Screening crystals of space group P1 by band gap

The task is to find which of 11 crystals of space group P1 comes to a band gap of 1.940 eV, allowing 0.100 eV. The candidates are calculated with PBEsol in SIESTA, one at a time. The crystal structures used here had been relaxed beforehand with a different method, PBE. For every candidate, the mean atomic mass is already available, as shown below.

| candidate | mean atomic mass (u) |
|---|---|
| Fe2NiPdPt2 | 111 |
| AlIn5WO12 | 51 |
| LuYNb2O8 | 48 |
| Zn4SiGe3N8 | 39 |
| SiPb11 | 192 |
| Nb8As5P3 | 76 |
| Al3In5O12 | 42 |
| Nb8As7P | 81 |
| Al4Ga4SiGe3O20 | 30 |
| Mg4SiGe3N8 | 28 |
| Al5InWO12 | 33 |

Among crystals of space group P1, the band gap has mostly been found to decrease as the mean atomic mass becomes higher in earlier results, so this helped decide which candidate to try next.

Starting with Fe2NiPdPt2, the band gap comes out as 0.000 eV.

The value is too low. The next choice is therefore Al5InWO12, which has a lower mean atomic mass of 33 u, and its result is 2.795 eV.

The last two results give a straight line. The target lies at a mean atomic mass of about 57 u. Of the candidates left, AlIn5WO12 is closest (51 u). It gives 1.895 eV.

The result is within the tolerance, which means this crystal is the answer, found after three runs.